The aim is to identify the biaxial strain in the (010) plane for which the mean nearest-neighbour distance of SiC (Pmm2) equals 1.8289 Å to within 0.0010 Å. This is addressed by calculations with VASP at the r2SCAN level. Runs are possible at -1.2, 0, +1.2 and +2.4 % only, and no other settings were considered.

The first calculation, at -1.2 %, gives 1.8144 Å. Because stretching a crystal usually moves its atoms apart, and the current value is too low, the search was moved to 0 %. There, 1.8216 Å was obtained. A straight line through the last two results reaches the target at about +1.2 %. The nearest available setting, +1.2 %, gives 1.8287 Å. This is within the tolerance of the target, 1.8289 Å, and the search was ended after three runs.